Screening crystals of space group R-3c that contain oxygen for a specified degree of spin polarisation near the Fermi level

The target is a degree of spin polarisation near the Fermi level of 55.9 %, within 2.0 %, among 10 crystals of space group R-3c that contain oxygen. Calculations with PBE in VASP were done for one candidate at a time.

The table below lists the mean nearest-neighbour distance of each candidate, taken from earlier calculations.

| candidate | mean nearest-neighbour distance (Å) |
|---|---|
| V2O3 | 1.9723 |
| Mn2O3 | 2.0001 |
| TlFeO3 | 2.0329 |
| YTiO3 | 2.0669 |
| Fe2O3 | 1.8979 |
| ScTiO3 | 2.0244 |
| VBO3 | 1.5191 |
| FeCO3 | 1.4706 |
| PrTiO3 | 2.0903 |
| MnBO3 | 1.5206 |

For crystals of space group R-3c that contain oxygen, earlier results suggest that a larger mean nearest-neighbour distance usually goes with a lower degree of spin polarisation near the Fermi level. This trend helped to decide which candidate to try next.

The search started with VBO3, giving a degree of spin polarisation near the Fermi level of 100.0 %. The value is above the target, so the next candidate has a larger mean nearest-neighbour distance. This is Mn2O3 (2.0001 Å), which gives 56.3 %. The result is within the tolerance of the target, which means this is the crystal being looked for. The search took two runs.